Target for SiGe (Cm): a lattice parameter a of 12.99 Å, within 0.01 Å. I vary the share of Ge replaced by Bi and calculate each setting with PBEsol in the unnamed code. I can only run the calculations at 0, 4, 6.67 and 10 %.

The first setting I try is 6.67 %. Result: 13.10 Å. Too high, and the direction is unknown after one run. Second run at 0 %: 12.99 Å. This is close enough to 12.99 Å, and the search ends.